For B2PN (P-6m2), the pressure is sought at which the change in volume per atom equals -9.547 % within a tolerance of 0.500 %. The calculations are done with rev-vdW-DF2 in VASP. Only the settings 1.5, 3, 4.5 and 6 GPa are available for the runs.

The search begins at 4.5 GPa, where the result is -10.666 %. As the value falls short of the target and one point gives no direction, a second calculation is carried out at 1.5 GPa. It yields -4.749 %. As the target lies between the results at 1.5 GPa and 4.5 GPa, a setting between them, 3 GPa, is tried next. It gives -8.063 %. No available setting meets the target of -9.547 %. The neighbouring settings 3 GPa and 4.5 GPa bracket it, yet both results fall outside the tolerance. The nearest is 4.5 GPa, at -10.666 %, and linear interpolation between the two places the target at about 3.9 GPa.